We look for a crystal among 10 crystals of the CdI2 type whose density is 3.6 g/cm³, to within 0.4 g/cm³. Each candidate is calculated separately with PBE, using VASP 6.6.1. The table below lists the mean atomic mass of each candidate, which is already known.

| candidate | mean atomic mass (u) |
|---|---|
| Co2Ir | 103 |
| Al2Sn | 58 |
| Mg2Co | 36 |
| SrSi2 | 48 |
| CaSi2 | 32 |
| V2B | 38 |
| Nb2W | 123 |
| Pt2O | 135 |
| NbCo2 | 70 |
| NiTe2 | 105 |

To guide the choice, we rely on a trend seen in earlier results for crystals of the CdI2 type: where the mean atomic mass is higher, the density is mostly higher as well.

The first candidate is Pt2O. Its density comes out as 16.5 g/cm³. The value exceeds the target. A candidate with a lower mean atomic mass is CaSi2 (32 u), and its result is 2.5 g/cm³. A straight line through the last two results puts the target at a mean atomic mass of about 40 u. Of the remaining candidates, V2B (38 u) comes nearest. It gives 5.4 g/cm³. The result is above the target. We therefore choose a candidate with a lower mean atomic mass, namely Mg2Co (36 u), and obtain 3.5 g/cm³. The search ends with Mg2Co, whose value of 3.5 g/cm³ meets the target of 3.6 g/cm³, after four runs.